## A search among point defects in crystals that contain scandium for a given maximum gap near the Fermi level

The task is to find, among 17 point defects in crystals that contain scandium, one with a maximum gap near the Fermi level of 1.64 eV ± 0.10 eV. Candidates are calculated one by one with PBEsol in VASP 6.6.1. For each candidate, the distance to the site's neighbours is already known from earlier calculations. The values follow.

| candidate | crystal structure | defect | mean distance to neighbours (Å) |
|---|---|---|---|
| MgSc2S4 | spinel | Pb-doped, cell of 28 atoms | 2.7541 |
| Sc2AlGaO6 | R3 | Zr-doped, cell of 40 atoms | 2.1259 |
| ScAl2InN4 | I-4 | Si-doped, −1% biaxial strain in the (001) plane, cell of 32 atoms | 1.8223 |
| Sc2InN3 | Immm | Ti-doped, cell of 30 atoms | 2.1648 |
| ScTaO4 | I4_1md | W-doped, cell of 36 atoms | 1.9731 |
| Sc5Al2N7 | I-4m2 | 7.14% C | 2.0868 |
| Sc3AlInN5 | R3m | 20% O | 2.3720 |
| ScInN2 | R-3m | Ge-doped, cell of 28 atoms | 2.5340 |
| Sc3In2N5 | C2/m | Hf-doped, cell of 30 atoms | 2.2151 |
| Sc3InO6 | Cm | 11.1% Zn | 2.1773 |
| ScAlGa2N4 | P-42m | 25% C | 2.0318 |
| Sc4InN5 | R-3m | 6.67% Si | 2.4805 |
| Sc3Ga2N5 | C2/m | C-doped, cell of 30 atoms | 2.1966 |
| ScAlIn2O6 | R3 | 25% Zn | 2.1512 |
| ScAl3O6 | R3 | Ge-doped, cell of 40 atoms | 2.1128 |
| YSc3AlN5 | Cm | O-doped, cell of 30 atoms | 2.3041 |
| ScGaInN3 | P3m1 | 8.33% O | 2.2599 |

Earlier results on point defects in crystals that contain scandium give a trend. Where the distance to the site's neighbours is larger, the maximum gap near the Fermi level is mostly smaller. The choice of candidate follows it.

First comes Hf-doped Sc3In2N5, with a maximum gap near the Fermi level of 1.33 eV. This is below the target. A candidate with a smaller distance to the site's neighbours is needed, and Ti-doped Sc2InN3 (2.1648 Å) is chosen. It gives 0.95 eV. The rule of thumb fails for Ti-doped Sc2InN3, since the result moved away from the target. More than the distance to the site's neighbours plays a role. The search goes on. To bring the result up, ScAlGa2N4 with 25% C was tried, having a smaller distance to the site's neighbours of 2.0318 Å. It gives 1.59 eV. This crystal matches the target. The search ends after three runs.